Target: a density of 4.74 g/cm³, within 0.20 g/cm³, among 8 crystals of space group R-3m. Each candidate is calculated in turn with PBE in Quantum ESPRESSO.

For guidance, the table gives the already known mean atomic mass of every candidate.

<table>
<tr><th>candidate</th><th>mean atomic mass (u)</th></tr>
<tr><td>Al3Ni2</td><td>39.7</td></tr>
<tr><td>ZrNbN2</td><td>53.0</td></tr>
<tr><td>InPb</td><td>161.0</td></tr>
<tr><td>Ca2BrN</td><td>43.5</td></tr>
<tr><td>NaTiO2</td><td>25.7</td></tr>
<tr><td>AlPb</td><td>117.1</td></tr>
<tr><td>GaPb</td><td>138.5</td></tr>
<tr><td>Cs2BrCl</td><td>95.3</td></tr>
</table>

Within crystals of space group R-3m, the mean atomic mass and the density have tended to rise together: those with a higher mean atomic mass mostly have a higher density. This informs the choice. First up is InPb, at 8.95 g/cm³. Next, ZrNbN2, picked for its lower mean atomic mass of 53.0 u because the last value was too high. It returns 7.72 g/cm³. The value is above target. A lower mean atomic mass should help, so Al3Ni2 (mean atomic mass 39.7 u) was run next and gives 4.79 g/cm³. This is the crystal the search was looking for, so it ends here.